To see at which strain along [100] under uniaxial stress Ca2Li2SbAs (Pmm2) attains a uniaxial stress of −1.093 GPa, within 0.200 GPa, we run a sequence of calculations with PET-MAD-S 1.6 in UPET 0.3.1. It is worth stating the constraint explicitly: the only settings available for runs are -2.4, -1.2, +1.2 and +2.4 %.

The first run, at +2.4 %, gives 1.855 GPa.
The value so far is too high. Since more stretching needs more tensile stress, the next setting should lie on the side this indicates, and so we take −1.2 %, which gives −1.138 GPa.
This result is within the tolerance, so the search is finished.